## Which of the films with (110) faces has the wanted surface energy?

We look for a surface energy of 0.958 J/m², to within 0.100 J/m², among 12 films with (110) faces, calculating the candidates one by one with PBEsol in GPAW. Earlier calculations provide the mean nearest-neighbour distance of every candidate. We collect them in the following table.

| candidate | crystal structure | film | mean nearest-neighbour distance (Å) |
|---|---|---|---|
| FePt(110) | P4/mmm | 5.7 Å | 2.6342 |
| Li2TlCd(110) | F-43m | 7.1 Å | 2.8659 |
| PbTe(110) | rock salt | 18.2 Å | 3.0783 |
| InN(110) | zinc blende | 8.8 Å | 2.1128 |
| TiNbRu2(110) | Heusler | 8.7 Å | 2.5955 |
| NbWGe4(110) | C2/m | 6.2 Å | 2.6346 |
| AlPd(110) | CsCl type | 6.5 Å | 2.5890 |
| PtRh(110) | P4/mmm | 9.6 Å | 2.6831 |
| SnS(110) | rock salt | 12.2 Å | 2.6471 |
| CaB6(110) | Pm-3m | 14.6 Å | 1.8504 |
| WMo(110) | Cmme | 7.7 Å | 2.5700 |
| Cs2PtBr6(110) | Fm-3m | 11.3 Å | 2.7414 |

Earlier results for films with (110) faces show that those with a larger mean nearest-neighbour distance mostly have a lower surface energy, and we use this to guide the choice.

The first candidate is Cs2PtBr6(110), and its surface energy comes out as 0.107 J/m². That is too low, so next comes a crystal with a smaller mean nearest-neighbour distance: WMo(110), whose mean nearest-neighbour distance is 2.5700 Å. It gives 3.598 J/m². A straight line through the last two results puts the target at a mean nearest-neighbour distance of about 2.6996 Å. Of the candidates left, PtRh(110) comes nearest (2.6831 Å), and it gives 2.504 J/m². After three runs, the search stops without finding the crystal. The rule behind the search places its mean nearest-neighbour distance between 2.6831 Å and 2.7414 Å, and no candidate left untried has a value there. The nearest we came was Cs2PtBr6(110), with 0.107 J/m².